The question here is at which strain along [010] under uniaxial stress the minimum direct gap of GeSnO4 (Cmmm) reaches 0.691 eV, within 0.006 eV. Calculations with PBE in VASP 6.6.1 are used to answer it. Calculations can be run only at the following settings: -1.5, -0.75, 0, +0.75 and +1.5 %.

At 0 %, the first calculation gives 0.628 eV. Since the result is too low and the direction is not known from a single run, we try +0.75 %. This gives 0.598 eV. The straight line through the last two points crosses the target at about −1.57 %. Running at −1.5 %, the closest available setting, gives 0.691 eV. The run at −1.5 %, with 0.691 eV, meets the target of 0.691 eV. This took three runs in total.